**Matching a prescribed maximum zone-centre phonon frequency without LO shift within a set of crystals that contain nickel**

Calculations with PBE in SIESTA 5.4.2 are used, one candidate at a time, to find which of 10 crystals that contain nickel has a maximum zone-centre phonon frequency without LO shift of 220.06 cm⁻¹ to within 4.00 cm⁻¹. The table below lists the mean nearest-neighbour distance of each candidate, taken from earlier calculations.

| candidate | mean nearest-neighbour distance (Å) |
|---|---|
| NiPdSi (half-Heusler) | 2.431 |
| CoNiRu2 (P4/mmm) | 2.532 |
| NiPtRu2 (P2/m) | 2.668 |
| InNiAu2 (Pmmm) | 2.873 |
| AlNi2Ge (Heusler) | 2.527 |
| TaNiSi (half-Heusler) | 2.458 |
| NiAs2 (C2/c) | 2.327 |
| Co2NiIr (P4/mmm) | 2.516 |
| LiNi6P4 (P-6m2) | 2.296 |
| InNi (P6/mmm) | 2.658 |

Earlier results for crystals that contain nickel show that those with a larger mean nearest-neighbour distance mostly have a lower maximum zone-centre phonon frequency without LO shift. This guides the choice among the candidates.

1. First, Co2NiIr is calculated, giving a maximum zone-centre phonon frequency without LO shift of 263.63 cm⁻¹.
2. To bring the value down, the next candidate is InNi, whose mean nearest-neighbour distance is larger at 2.658 Å. The result is 245.85 cm⁻¹.
3. Drawing a straight line through the last two results places the target near a mean nearest-neighbour distance of 2.864 Å. The closest remaining candidate is InNiAu2, with 2.873 Å, which yields 181.25 cm⁻¹.
4. To bring the value up, the next candidate is NiPtRu2, whose mean nearest-neighbour distance is smaller at 2.668 Å. The result is 237.36 cm⁻¹.

Taken together, the four runs narrow the expected mean nearest-neighbour distance of the wanted crystal to the range between 2.668 Å and 2.873 Å, with 220.06 cm⁻¹ as the aim. None of the candidates not yet tried lies in that range, so the search stops here. The closest value obtained was 237.36 cm⁻¹, for NiPtRu2.